Finding the strain along [100] under uniaxial stress at which Sr2TiTaO6 (P4/mmm) has the uniaxial stress we want

Which strain along [100] under uniaxial stress brings the uniaxial stress of Sr2TiTaO6 (P4/mmm) to 7.55 GPa? We accept anything within 0.90 GPa. To find out, we run PBE in VASP 6.6.1. There are runs at -3, -1.5, +1.5 and +3 %. Those are the only settings we can use.

We start at +1.5 %. The result is 4.31 GPa. The value came out too low. What we know is that more stretching needs more tensile stress. So +3 % is the sensible next step. It gives 8.00 GPa. That result falls inside the tolerance. The search ends here, with two runs in total.